### Searching films with (11-20) faces for a given ionisation energy

The search covers 9 films with (11-20) faces. Goal: an ionisation energy of 5.0 eV, within 0.1 eV. Each candidate is run separately with HSE03 in VASP. All crystals were relaxed with PBEsol first. Earlier calculations give the band gap of each candidate:

```
candidate	crystal structure	film	band gap (eV)
In3SbAsP(11-20)	P3m1	6.5 Å	0.766
In2CS(11-20)	P3m1	5.7 Å	0.699
GaInSb2(11-20)	P3m1	8.9 Å	1.327
Pb4SeS3(11-20)	R-3m	10.5 Å	0.335
Zn3BeSeS3(11-20)	P3m1	5.6 Å	3.459
Mg3Bi2(11-20)	P-3m1	4.7 Å	1.261
Al2AsP(11-20)	R3m	7.9 Å	1.720
Sc2Al3B5N10(11-20)	–	7 Å, Sc at the surface	2.176
Al3As2P(11-20)	P3m1	4.0 Å	2.535
```

For films with (11-20) faces, a larger band gap has mostly come with a higher ionisation energy in earlier results, and the choice uses this.

1. First up: Al3As2P(11-20). Result: 6.1 eV.
2. Too high. A crystal with a smaller band gap comes next: Mg3Bi2(11-20), at 1.261 eV. It gives 4.7 eV.
3. The last two points suggest, on a straight line, a band gap of about 1.534 eV. With 1.720 eV, Al2AsP(11-20) is the closest remaining choice, giving 5.9 eV.
4. Linear estimate from the last two results: a band gap near 1.376 eV. Of the remaining candidates, GaInSb2(11-20), at 1.327 eV, comes nearest. Result: 5.0 eV.

This is the crystal that was looked for.